Our task is to find the biaxial strain in the (0001) plane for which the density of states near the Fermi level of Si2GeC (P3m1) comes to 0.164 states/eV per atom, allowing a deviation of 0.004 states/eV per atom. The calculations are done with PBE in Quantum ESPRESSO. Only a fixed set of settings is available for the runs, namely -3, -1.5, 0, +1.5 and +3 %.

We begin at 0 % and obtain 0.179 states/eV per atom. This is too high, and a single run does not tell us which way to go. So we make a second run, at +3 %, which gives 0.153 states/eV per atom.

A linear estimate from the last two runs puts the target at roughly +1.7 %. The nearest setting available is +1.5 %, and the run there yields 0.162 states/eV per atom. This meets the target within the tolerance, and the search stops here. All together, three runs were made.